## Matching a desired effective hole mass within a set of crystals that contain sulfur

To find a crystal among 9 crystals that contain sulfur whose effective hole mass is 0.287 mₑ, within 0.020 mₑ, we run revPBE calculations in GPAW for one candidate at a time. Before these calculations, all structures were relaxed with PBEsol.

We begin from the minimum direct gap of each candidate, known from earlier calculations and shown in the table below.

```
candidate         minimum direct gap (eV)
MgZn2S3 (I-4m2)                       2.7
Zn2HgS3 (I-4m2)                       1.1
Li2SO4 (Cmcm)                         6.8
HfSO (P2_13)                          3.6
Zn2CdS3 (I-4m2)                       1.8
Ba3SnS5 (I4/mcm)                      1.7
MgZn2HgS4 (P3m1)                      1.2
ZrSO (P2_13)                          3.1
MgZn2CdS4 (P3m1)                      1.8
```

Earlier results help here. Among crystals that contain sulfur, those whose minimum direct gap is larger mostly have an effective hole mass that is larger, and this guides the choice.

The first candidate is MgZn2CdS4, and its effective hole mass comes out as 0.551 mₑ. Since the result is too high, we move to Zn2HgS3, whose minimum direct gap of 1.1 eV is smaller. Its result is 0.299 mₑ. This is the crystal that was sought, so the search ends here.